Screening of crystals of three elements for density

The search seeks, among 15 crystals of three elements, one with a density of 8.290 g/cm³ to within 0.400 g/cm³, calculating each candidate in turn with LDA in SIESTA 5.4.2. The table lists the known mean atomic mass of every candidate.

| candidate | mean atomic mass (u) |
|---|---|
| Li2PdH4 (I4/mmm) | 17.8 |
| InFeO3 (R-3c) | 43.7 |
| ZnCO3 (R-3c) | 25.1 |
| ZrSn2S6 (P-3m1) | 57.9 |
| CaSeO4 (P6_222) | 30.5 |
| CuSiN2 (P-6m2) | 29.9 |
| TaNbRu2 (P4/mmm) | 119.0 |
| Ga2SeS (P-6m2) | 62.6 |
| ZrInAu2 (Heusler) | 150.0 |
| SnPbO2 (Pbcm) | 89.5 |
| TaNbC2 (Pmm2) | 74.5 |
| Li8SO3 (Pm-3m) | 11.3 |
| BiTeF (P6_3mc) | 118.5 |
| VMoGe4 (Pmc2_1) | 72.9 |
| AgInTe2 (I-42d) | 119.5 |

The choice is guided by earlier results for crystals of three elements, in which the density is mostly higher where the mean atomic mass is higher.

For Li2PdH4, the first candidate, the density comes out as 3.393 g/cm³. To raise the result, TaNbC2, with a higher mean atomic mass of 74.5 u, is calculated next: 11.110 g/cm³. The last two results, joined by a straight line, point to a mean atomic mass near 53.8 u. Among those left, ZrSn2S6 at 57.9 u is closest, and it gives 4.464 g/cm³. A straight line through the last two results puts the target at a mean atomic mass of about 67.5 u. Of those left, Ga2SeS comes nearest (62.6 u) and gives 4.670 g/cm³. Since the value is too low, VMoGe4 follows, with its higher mean atomic mass of 72.9 u. The result is 8.064 g/cm³. It is thus the crystal sought, found after five runs.